This search determined the biaxial strain in the (0001) plane at which the mean nearest-neighbour distance of Nb5C2N3 (R-3m) equalled 2.179 Å within 0.001 Å, using PBEsol in VASP 6.6.1. The runs were restricted to the following settings: -1.2, 0, +1.2 and +2.4 %.

A first calculation at 0 % yielded 2.188 Å. -1.2 % was tried next and gave 2.179 Å. It had been chosen because the value was too high and because stretching a crystal usually moves its atoms apart. This met the tolerance, and the search stopped after two runs.